This search looks for the pressure that gives ZrHfPb2O6 (P4/mmm) a lattice parameter c of 8.062 Å, within 0.009 Å. All runs use LDA in VASP. Runs can only be done at the following settings: 0, 4, 8, 12 and 16 GPa.

Our first run is at 0 GPa, with a result of 8.193 Å. The value so far is too high. Since pressure usually shortens the lattice parameters, the next setting to try is 8 GPa, and it gives 8.087 Å. Going further in the same direction, the run at 16 GPa gives 7.997 Å. A linear estimate from the last two runs gives about 10.2 GPa. The nearest setting we can use is 12 GPa, and it gives 8.040 Å. So the target of 8.062 Å is bracketed by two neighbouring settings, 8 GPa and 12 GPa, without either being close enough. The closest result is 8.040 Å, for 12 GPa. A linear estimate between the two puts the crossing at about 10.1 GPa.